### Finding a crystal with a chosen ionisation energy among films that contain sulfur

To find which of 11 films that contain sulfur has an ionisation energy of 6.45 eV within 0.09 eV, I calculated the ionisation energy for one candidate at a time with r2SCAN in the unnamed plane-wave code. The crystal structures were relaxed beforehand with PBEsol, not with the method used for these values.

For each candidate, the band gap is known from earlier work. The table lists them.

| candidate | crystal structure | film | band gap (eV) |
|---|---|---|---|
| Zn2CdHgS4(11-20) | P3m1 | 3.9 Å | 2.8 |
| ReMoTe2S2(110) | Imm2 | 10.1 Å | 0.2 |
| Zn3Hg2S5(11-20) | R3m | 7.8 Å | 1.8 |
| MgCdSeS(11-20) | P3m1 | 6.3 Å | 2.9 |
| CuBiS2(100) | Pnma | 15.4 Å | 0.4 |
| VTl2CS(11-20) | P-6m2 | 3.5 Å | 0.7 |
| Cd4As2S(11-20) | P3m1 | 11.1 Å | 0.8 |
| WPbS4(001) | I4_1/a | 3.9 Å | 1.3 |
| TiCdCu2S4(100) | I-42m | 13.6 Å | 0.7 |
| CsAg3S2(100) | C2/m | 14.6 Å | 0.8 |
| Pb2SeS(10-10) | R-3m | 6.1 Å | 0.2 |

What helps in picking candidates is that, for films that contain sulfur, earlier results mostly pair a larger band gap with a higher ionisation energy.

The first candidate is CsAg3S2(100), and its ionisation energy comes out at 4.04 eV. That is too low, so the next candidate should have a larger band gap: Zn2CdHgS4(11-20), with 2.8 eV. It gives 6.34 eV. A straight line through the last two results puts the target at a band gap of about 2.9 eV. Of the remaining candidates, MgCdSeS(11-20) comes nearest (2.9 eV), and it gives 6.40 eV. So this crystal is the one, found after three runs.